The task is to find, among 10 crystals that contain aluminium, one whose volume per atom is 15.645 Å³ to within 0.600 Å³. Each candidate is calculated separately with PBE in VASP.

Below, each candidate is listed with its mean atomic mass, which is known beforehand.

```
candidate,structure,mean atomic mass (u)
Al2Ga2InP5,Cm,46.31
Al3Ru,P-3m1,45.50
Al5BP6,Cm,27.63
Nd2Al3Fe4C3,Cmcm,52.40
Al8In2Sb4AsP5,Cm,58.12
YSc2AlN4,Cmmm,32.73
Al2GaN3,Pm,27.62
Al4PN3,P-43m,22.62
AlAuS2,C2/m,72.02
Al4Te2SeS,Pm,59.27
```

For crystals that contain aluminium, earlier results show that mean atomic mass and volume per atom mostly rise together: a higher mean atomic mass usually means a larger volume per atom. The choice follows from this. The first candidate is Al2GaN3, with a volume per atom of 11.014 Å³. The value falls short of the target, which points to a crystal with a higher mean atomic mass. Al3Ru has 45.50 u, and its calculation gives 15.447 Å³. This crystal meets the target of 15.645 Å³ within the tolerance, so it is the one we wanted.